Reaching a chosen minimum optical phonon frequency in SiO2 (rutile) by adjusting strain along [110] under uniaxial stress

We want to find the strain along [110] under uniaxial stress at which SiO2 (rutile) attains a minimum optical phonon frequency of 195.7 cm⁻¹, to within 0.6 cm⁻¹. This is done with a series of calculations using LDA in SIESTA. The calculations, however, can only be carried out at -1.2, 0, +1.2 and +2.4 %, and at no other settings.

At +2.4 %, the initial run gives a value of 202.6 cm⁻¹.

The first run already used a setting at one end of the available range, and its value came out too high. Only settings on one side of it are therefore left to try, so the search moves on to +1.2 %, which gives 201.0 cm⁻¹.

The last step went the right way but not far enough, so the next run is at 0 %, further on. It gives 197.0 cm⁻¹.

That step was in the right direction but too small, and a run further along at -1.2 % yields 193.8 cm⁻¹.

Although the target of 195.7 cm⁻¹ lies between the results for -1.2 % and 0 %, which are neighbours among the available settings, neither result is within the tolerance, so no setting meets the requirement. The nearest is 0 %, giving 197.0 cm⁻¹. Interpolating linearly between the two suggests that the target would be reached at roughly -0.5 %.